Which biaxial strain in the (111) plane brings Al (fcc) to the target volume per atom?

The aim is to find the biaxial strain in the (111) plane at which Al (fcc) reaches a volume per atom of 16.16 Å³, to within 0.02 Å³. We use PBEsol calculations, run in the unnamed code. Calculations are only available at the following settings: -0.8, 0, +0.8 and +1.6 %.

To begin with, we calculate at −0.8 % and get 16.04 Å³.

With the value too low at this point, the physics helps: stretching a crystal usually gives it more volume. Following that, the next setting is 0 %, which gave 16.17 Å³. That falls within the tolerance, which finishes the search after two runs.